To find a crystal with a longitudinal speed of sound of 7.61 km/s (within 0.10 km/s) among 10 crystals that contain niobium, I ran PBEsol calculations in the unnamed plane-wave code, one candidate after another.

Here are the volumes per atom of the candidates, as known from previous calculations:

\begin{tabular}{lr}
\hline
candidate & volume per atom (Å³) \\
\hline
TiNb2N3 (Cmcm) & 10.077 \\
TiNbSiGe (Cmm2) & 15.474 \\
HfNbC2 (P4/mmm) & 11.567 \\
Nb2NiSi2 (Immm) & 13.972 \\
ScNbO4 (P2\_1) & 10.761 \\
TiNbN2 (P-3m1) & 9.888 \\
Nb2CoRu (P4/mmm) & 14.770 \\
NaLiNb2O6 (C2/c) & 13.093 \\
NbRuSi (half-Heusler) & 16.727 \\
ZrHf2NbN4 (I-4m2) & 11.279 \\
\hline
\end{tabular}

Earlier results for crystals that contain niobium show that those with a larger volume per atom mostly have a lower longitudinal speed of sound, and I used that to guide the choice.

ZrHf2NbN4 was calculated first and gave a longitudinal speed of sound of 6.80 km/s. The value falls short, which calls for a smaller volume per atom. TiNb2N3, with 10.077 Å³, gave 8.75 km/s. A linear estimate from the last two points suggests a volume per atom of roughly 10.780 Å³. The closest remaining candidate is ScNbO4 at 10.761 Å³, which gave 7.87 km/s. I've come to the end of the search without finding a match. Going by the results so far and the rule we've been searching by, the crystal we want should have a volume per atom between 10.761 Å³ and 11.279 Å³, but none of the candidates I haven't yet tried falls in that range. Over three runs in all, the nearest I got was ScNbO4, at 7.87 km/s.